# Finding the share of Th replaced by Y that gives Th (fcc) a chosen density

We look for the share of Th replaced by Y that brings the density of Th (fcc) to 8.434 g/cm³, with a tolerance of 0.400 g/cm³, using PET-MAD-S 1.6 calculations in UPET. The runs are restricted to 0, 25, 50, 75 and 100 %, and no other settings can be used.

Starting at 0 %, we obtain 12.551 g/cm³. At the extreme setting the value is too high. With no setting further out to try, the search has to continue on the opposite side, and 50 % is the next candidate. Its result is 8.305 g/cm³. The target of 8.434 g/cm³ is met within the tolerance, and the search ends here. By interpolation between the runs, the setting for exactly 8.434 g/cm³ is about 48.5 %.